### Finding the isotropic strain that gives SiC (zinc blende) the wanted energy above the undeformed crystal

We want the isotropic strain at which SiC (zinc blende) has an energy above the undeformed crystal of 28 meV/atom, within 3 meV/atom. The calculations for this are done with r2SCAN in the unnamed code. One practical point before we go on: calculations can be done only at -3, -2.5, -2, -1.5, -1 and -0.5 %.

At -0.5 %, the first calculation gives 2 meV/atom.

The current result is too low. We can use what we know, namely that the energy rises as the crystal is deformed further, to pick -1 % as the next setting. It gives 7 meV/atom.

We moved in the right direction, but not far enough yet. The next run is at -1.5 %, and it gives 15 meV/atom.

Since the last step helped but fell short, the next run goes further, to -2 %. It gives 28 meV/atom.

We have hit the target of 28 meV/atom closely enough, so no more runs are needed. In total the search took four runs.